There are 13 crystals of space group Pm-3m to choose from. We look for one with a density of 6.937 g/cm³, within 0.200 g/cm³, calculating one candidate at a time with LDA in VASP. For each candidate, the mean atomic mass is known in advance, as listed below.

| candidate | mean atomic mass (u) |
|---|---|
| YIn3N4 | 61.2 |
| MgZn3S4 | 43.6 |
| MgZn3O4 | 35.6 |
| Sc8Al4Cu3Ag | 47.9 |
| MgZn3Se4 | 67.0 |
| Na3ClO | 24.1 |
| YAg3C | 84.9 |
| Li3BrO | 23.3 |
| ScHg3C | 131.7 |
| LaY3Se4 | 90.2 |
| Li3OF | 11.2 |
| Al4AsN3 | 28.1 |
| Sn3PbS4 | 86.4 |

The choice is guided by a trend seen in earlier results for crystals of space group Pm-3m. In these, the density is mostly higher where the mean atomic mass is higher. The first candidate is Li3OF. Its density comes out as 1.993 g/cm³. The value lies below the target. A higher mean atomic mass is called for, and Sn3PbS4, at 86.4 u, gives 6.087 g/cm³. A straight line through the last two results puts the target at a mean atomic mass of about 102.0 u. Among the remaining candidates, LaY3Se4 comes nearest with 90.2 u, and it gives 6.319 g/cm³. Since the value is too low, the next candidate should have a higher mean atomic mass. For ScHg3C (131.7 u), the result is 11.358 g/cm³. The search ends without a match. On the results so far and the rule that guided the search, the wanted crystal should have a mean atomic mass between 90.2 u and 131.7 u. None of the untried candidates lies in that range. The closest result was that of LaY3Se4, at 6.319 g/cm³.